Adjusting the strain along [111] under uniaxial stress to reach a wanted density in Co3Au (Cu3Au type)

The density of Co3Au (Cu3Au type) depends on the strain along [111] under uniaxial stress. We look for the strain along [111] under uniaxial stress at which it equals 12.45 g/cm³, within 0.02 g/cm³. All runs use PBEsol in Quantum ESPRESSO 7.5. The allowed settings are 0, +1.5, +3 and +4.5 %, and no others.

We begin at 0 %. The result is 12.79 g/cm³. Physics helps here: stretching a crystal usually lowers its density. The current value is too high. So we move to +1.5 %. Its result is 12.69 g/cm³. From the last two points, a straight line predicts the target at roughly +5.1 %. We choose +4.5 %, which is closest. The result is 12.46 g/cm³. At +4.5 % we obtain 12.46 g/cm³. This lies within the tolerance, so the answer is +4.5 %. The search used three runs.

Here are all the runs in a single table. The rows follow the sequence of the work.

```
strain (%)	density (g/cm³)
0	12.79
1.5	12.69
4.5	12.46
```